The aim is to find the biaxial strain in the (111) plane at which SiGe5N8 (F-43m) has a minimum direct gap of 2.68 eV to within 0.03 eV. Each run is an HSE06@PBE calculation in GPAW 26.7.0. The crystal structures had been relaxed with PBE before these calculations. No settings other than 0, +1, +2 and +3 % can be run.

The search begins at 0 %, with a result of 3.04 eV. Too high a value from the first run, made at the outermost setting, leaves one side to search. Running +2 % next yields 2.69 eV. This is within the tolerance, so the search ends after two runs.